The lattice parameter a of GeO2 (rutile) as a function of share of Ge replaced by Sn

The aim was to find the share of Ge replaced by Sn at which the lattice parameter a of GeO2 (rutile) came to 4.75 Å, within 0.02 Å. The runs used r2SCAN in the unnamed code. Only a fixed set of settings was available for the simulations: 0, 25, 50, 75 and 100 %.

Starting at 50 %, the calculation returned 4.60 Å. Since the result fell short and a single run said nothing about the direction, 100 % was tried next. It gave 4.76 Å. That settled it. The result lay within the tolerance, and two runs had been enough. An interpolation between the runs put the exact value of 4.75 Å at about 96.9 %.